Calculations with r2SCAN, performed in VASP for one candidate at a time, are used to find which of 12 crystals of three elements has a volume per atom of 41.2 Å³ to within 0.9 Å³. For all candidates, the mean atomic mass is available in advance, as shown below.

| candidate | mean atomic mass (u) |
|---|---|
| ZrNb3C4 (R-3m) | 52 |
| AlB2N3 (Imm2) | 15 |
| Zn2SeS (P-4m2) | 60 |
| BaTiS3 (P4mm) | 56 |
| MgCu2Te2 (P-4m2) | 81 |
| Ti3Be2Ga (P-3m1) | 39 |
| Sr4InBi (P4mm) | 112 |
| Nb2NiPt (P2/m) | 110 |
| Hf3NbO8 (Cmmm) | 63 |
| Al5Sb3Te3 (Pmm2) | 80 |
| AlNO4 (P3_121) | 17 |
| NbAlO4 (P2_12_12) | 31 |

The choice of candidates is guided by earlier results for crystals of three elements, in which a higher mean atomic mass mostly accompanies a larger volume per atom.

For BaTiS3, the first candidate, the volume per atom comes out as 22.6 Å³. As the result falls short of the target, the next candidate should have a higher mean atomic mass. Sr4InBi, at 112 u, is chosen and yields 41.1 Å³. The search among the crystals is therefore complete, with this crystal meeting the target of 41.2 Å³.